To find the share of Nb replaced by W at which the distance to the site's neighbours of NbAsP (C2/m) comes to 2.6904 Å (within 0.0020 Å), I ran PBE calculations in VASP. Runs were only possible at 0, 8.33, 16.67 and 25 %, so the answer is limited to those points.

At 25 %, the first calculation comes out at 2.6520 Å. With the first run at the end of the range already too low, the search could only move one way. Running 16.67 % gave 2.6521 Å. Continuing in the same direction to 8.33 % gives 2.6566 Å. Since the change was in the right direction but too small, 0 % comes next, with 2.6904 Å. With that, the target is met within tolerance and no further runs are needed.